## Search over share of S replaced by Te for a chosen formation energy of Zn4Be2Se3S3 (Cm)

Which share of S replaced by Te gives Zn4Be2Se3S3 (Cm) a formation energy of -0.58 eV/atom, within 0.01 eV/atom? Each run is a PET-OMat-S calculation in UPET 0.3.1. Calculations can be done at 0, 33.3, 66.7 and 100 % only.

Initial setting 33.3 % gives -0.68 eV/atom. Too low. One run does not show which way to go, so a second run is made at 100 %: -0.54 eV/atom. On a straight line through the last two runs, the target falls at about 81 %. The run at 66.7 %, closest to that, gives -0.58 eV/atom. This meets the target within the tolerance, and no further runs are needed.

All runs described above are listed below in the order in which they were made.

```
share replaced (%)  formation energy (eV/atom)
33.3                                     -0.68
100                                      -0.54
66.7                                     -0.58
```